Adjusting biaxial strain in the (001) plane to reach a target in-plane stress in LiZr2InNi (Cmmm)

The aim is to find the biaxial strain in the (001) plane at which the in-plane stress of LiZr2InNi (Cmmm) reaches 0.706 GPa, within 0.060 GPa, using MACE-MPA-0 calculations in MACE. The available settings are -1, -0.5, +0.5 and +1 %, and runs at settings in between are not possible.

The search begins at +0.5 %, which gives 0.325 GPa.

The value so far is too low. Because more stretching needs more tensile stress, the next run uses +1 %, which gives 0.682 GPa. Being within the tolerance, this result concludes the search.